Among 8 crystals that contain tungsten, I looked for one with a Fermi velocity of 4.47 ×10⁵ m/s within 0.09 ×10⁵ m/s, calculating the Fermi velocity with optB86b-vdW in VASP 6.6.1 for one candidate at a time. The structures used here had been relaxed with PBE in advance. The mean atomic mass of each candidate is already known and is listed in the table below.

| candidate | mean atomic mass (u) |
|---|---|
| TiAlWC (R3m) | 67.67 |
| HfAlWC (R3m) | 100.33 |
| AlWN2 (P3m1) | 59.71 |
| IrW (Pmma) | 188.03 |
| TaW2 (Fmmm) | 182.88 |
| WSiGe (I4mm) | 94.85 |
| TaAlWC (R3m) | 100.95 |
| ZrWN2 (P-3m1) | 75.77 |

Within crystals that contain tungsten, earlier calculations show that the Fermi velocity mostly rises together with the mean atomic mass, such that a higher mean atomic mass means a higher Fermi velocity. The search followed this trend.

The first candidate was TaW2, for which I obtained a Fermi velocity of 7.53 ×10⁵ m/s.

The result lies above the target, which calls for a lower mean atomic mass. I took ZrWN2, at 75.77 u, and its calculation gave 3.75 ×10⁵ m/s.

A straight line through the last two results puts the target at a mean atomic mass of about 96.17 u. Of the remaining candidates, WSiGe comes closest, at 94.85 u, and it gave 4.79 ×10⁵ m/s.

The search did not yield a crystal with the target value of 4.47 ×10⁵ m/s. From the trend in my results and the rule I followed, the mean atomic mass of such a crystal should lie between 75.77 u and 94.85 u, but no candidate that I have not yet computed falls there. The closest was WSiGe, with 4.79 ×10⁵ m/s.